The target is an elastic constant C12 of 86 GPa, within 4 GPa. The candidates are 12 crystals of space group Pm-3m. One candidate at a time is calculated with PET-MAD-S 1.6 in UPET. The table below lists one value per candidate. That value is the volume per atom, taken from earlier calculations.

| candidate | volume per atom (Å³) |
|---|---|
| Ca3AsCl3 | 27.140 |
| Ca3PCl3 | 26.264 |
| Ti4C3N | 10.050 |
| Sr3BiN | 28.463 |
| Bi | 34.454 |
| Ta3WC4 | 10.882 |
| Ca3SbCl3 | 30.014 |
| BaB6 | 11.122 |
| La3InC | 28.232 |
| La3AlN | 26.071 |
| Mg3GaC | 16.684 |
| InBi3N4 | 15.669 |

This search draws on earlier results for crystals of space group Pm-3m. In those, the elastic constant C12 was mostly lower when the volume per atom was larger. The next candidate is chosen accordingly.

Candidate one is Sr3BiN. The calculated value is 21 GPa. The target is higher. Hence InBi3N4 is tried, whose volume per atom is smaller at 15.669 Å³. Its value is 86 GPa. This crystal is the one that was looked for.